**Finding the share of Co replaced by Ni at which Co6WMo (P-6m2) reaches a target lattice parameter c**

We want a lattice parameter c of 4.1078 Å for Co6WMo (P-6m2), within 0.0005 Å. The setting to change is the share of Co replaced by Ni. All runs are SevenNet-l3i5 calculations in SevenNet. Only a fixed set of settings can be used. These are 0, 5.56, 8.33 and 16.67 %.

We start at 0 %. The result is 4.1035 Å. The first setting lies at the end of the range. Its value is too low. So the search continues on the one side that is left, with 5.56 %. This gives 4.1067 Å.

A linear estimate puts the target at about 7.5 %. We choose the nearest setting, 8.33 %. The run gives 4.1079 Å. It is within the tolerance. So three runs were enough to reach the target.

The runs are summed up in the table that follows. They appear in the order in which they were made.

| share replaced (%) | c (Å) |
|---|---|
| 0 | 4.1035 |
| 5.56 | 4.1067 |
| 8.33 | 4.1079 |